You vary the thickness of a film with (001) faces for Ni2Pt (Immm) until its mean nearest-neighbour distance comes to 2.476 Å within 0.007 Å. The calculations run in LAMMPS with MEAM. Only the settings 3.9, 7.7, 11.6 and 15.5 Å are available for runs.

At 3.9 Å, the first calculation yields 2.390 Å. The first value is too low, and the setting behind it already lies at the edge of the range. The remaining candidates all lie on one side, and 7.7 Å comes next. It yields 2.477 Å. That meets the target within the tolerance. The search ends here, after two runs.